The question here is which of 16 crystals with the cubic perovskite structure has a band gap of 2.10 eV, to within 0.10 eV. I calculated the band gap of the candidates one after another with G0W0@PBE, using VASP. Before these calculations, I had relaxed all structures with PBE.

For all candidates the mean atomic mass is available beforehand. I list it in the following table.

```
candidate	mean atomic mass (u)
LiCdF3	35.27
CsCdCl3	70.33
KCdF3	41.70
LiTaO3	47.18
SrZrO3	45.37
RbTaO3	62.88
TlPbI3	158.46
RbCdCl3	60.85
CsMgF3	42.84
CsPbI3	144.16
KTaO3	53.61
MgAgF3	37.83
RbCdF3	50.97
KCdCl3	51.57
YAlO3	32.78
TaAgO3	67.36
```

I chose candidates using a trend seen in earlier results for crystals with the cubic perovskite structure: those with a higher mean atomic mass mostly have a smaller band gap.

1. I began with RbTaO3 and found a band gap of 2.98 eV.
2. That is too high. Moving to a higher mean atomic mass, I calculated CsCdCl3, whose mean atomic mass is 70.33 u, and found 3.36 eV.
3. For CsCdCl3 the value moved away from the target rather than toward it. The mean atomic mass therefore does not account for everything, but I kept using it as a guide. With the result too high, I selected CsPbI3, which has a higher mean atomic mass of 144.16 u. It yielded 2.25 eV.
4. A linear estimate from the last two results places the target near a mean atomic mass of 154.14 u. The nearest remaining candidate is TlPbI3, with 158.46 u, which gave 2.11 eV.

The crystal thus meets the criterion, and the search was complete after four runs.